At which strain along [111] under uniaxial stress does the transverse strain of CdS (zinc blende) come to 0.27 %, within 0.05 %? I settle this with r2SCAN calculations in VASP. My calculations are restricted to the settings -1.5, -0.75, +0.75 and +1.5 %, so I cannot evaluate any value in between.

Run 1 is at +1.5 %. It gives −0.47 %. The last run left the value too low. Given that a crystal that is stretched in one direction usually shrinks across it, the next setting should be +0.75 %. With it I get −0.24 %. I estimate the target at about −0.91 % with a straight line through the previous two runs. Running at −0.75 %, the nearest setting, I obtain 0.24 %. That meets the target of 0.27 % within the tolerance, and the search ends after three runs.

I list the complete sequence of runs below, in the order in which I performed them.

| strain (%) | transverse strain (%) |
|---|---|
| 1.5 | −0.47 |
| 0.75 | −0.24 |
| −0.75 | 0.24 |